### Finding the right heat capacity at 300 K among crystals of the Cu3Au type that contain gold

To find which of 11 crystals of the Cu3Au type that contain gold reached a heat capacity at 300 K of 24.80 J/(K·mol of atoms), within 0.04 J/(K·mol of atoms), candidates were calculated singly with PET-OMAD-S in UPET.

Earlier calculations had already given the volume per atom of each candidate, as listed below.

```
candidate  volume per atom (Å³)
Ag3Au                      16.6
Au3Rh                      16.0
Au3Pd                      16.3
AuPt3                      15.5
AuPd3                      15.1
CdAu3                      17.5
Cu3Au                      12.8
Au3Pt                      16.4
CuAu3                      15.6
LiAu3                      15.8
AgAu3                      16.8
```

Among crystals of the Cu3Au type that contain gold, a larger volume per atom had mostly gone together with a higher heat capacity at 300 K in earlier results. The search made use of this.

First came Au3Pd, and its heat capacity at 300 K turned out to be 25.12 J/(K·mol of atoms). The value was too high, pointing to a smaller volume per atom. The next candidate, CuAu3 with 15.6 Å³, gave 25.52 J/(K·mol of atoms). The result for CuAu3 moved away from the target, against the rule of thumb, so the volume per atom was not all that counted. The search went on. Since the value was above the target, Cu3Au was tried next, with a smaller volume per atom of 12.8 Å³. The result was 24.80 J/(K·mol of atoms). That was close enough to 24.80 J/(K·mol of atoms), so this crystal was the one the search had been looking for. It took three runs.